Our target is an elastic constant C33 of 102.63 GPa, with a tolerance of 8.00 GPa, somewhere among 13 crystals that contain palladium. We calculate the candidates one by one with PET-OMat-S in UPET.

For each candidate, the volume per atom is already available from earlier calculations. The values are as follows.

```
candidate    structure  volume per atom (Å³)
Pd2SiGe         P4/mmm                15.377
AuPdSn2           P3m1                22.178
Co3Pd3Sn2         R-3m                15.045
FeCo2Pd          P-6m2                12.339
Fe2CoPd         I4/mmm                12.690
NiPd          I4_1/amd                13.194
HfPdBi            I4mm                22.131
Al3CuPd3Pt        P4mm                14.344
MnFe3Ni3Pd        P4mm                12.143
Al4AgPd         P4/mmm                18.494
Sc2Pd3Ru3C2      P-4m2                14.054
Ni3Pd            P-6m2                12.130
Cu4Pd             I4/m                12.584
```

The search is guided by a trend seen in earlier results for crystals that contain palladium. Those with a larger volume per atom mostly have a lower elastic constant C33.

The search begins with MnFe3Ni3Pd, whose elastic constant C33 is 284.61 GPa. The result is above the target. We move to a crystal with a larger volume per atom, HfPdBi at 22.131 Å³, and obtain 97.92 GPa. That settles it after two runs: this crystal is the one we were looking for.